# Control of strain normal to the plane in Ge (P6_3/mmc) by biaxial strain in the (0001) plane

The task is to find the biaxial strain in the (0001) plane at which Ge (P6_3/mmc) has a strain normal to the plane of 0.54 %, to within 0.08 %. Calculations with PBE, run in VASP, are used for this. The admissible settings are -2.4, -1.2, +1.2 and +2.4 %, and no values between them are computed.

The first run, at -2.4 %, gives 0.79 %. Result so far: too high. Physical basis for the next step: a crystal that is stretched in a plane usually gets thinner across it. Next setting: +1.2 %, giving -0.35 %.

A straight line through the last two points puts the target near -1.6 %. We run at -1.2 %, the nearest available setting, and obtain 0.37 %. The target of 0.54 % falls between the results of two adjacent settings, -2.4 % and -1.2 %. Both miss the tolerance. The nearer result belongs to -1.2 % and is 0.37 %. On a straight line between the two results, the target is reached at about -1.7 %.